At which strain along [001] under uniaxial stress does the volume per atom of W2MoSi6 (Fmmm) come to 13.353 Å³, within 0.010 Å³? We answer this with calculations using PBEsol in VASP. Runs are possible only at -1.5, -0.75, 0, +0.75 and +1.5 %, and the search therefore stays within this set.

The first run, at -0.75 %, gives 13.280 Å³. So far the value is too low. We know that stretching a crystal usually gives it more volume. The next run therefore uses 0 % and returns 13.351 Å³. The result meets the target of 13.353 Å³ within the tolerance, so the search stops here.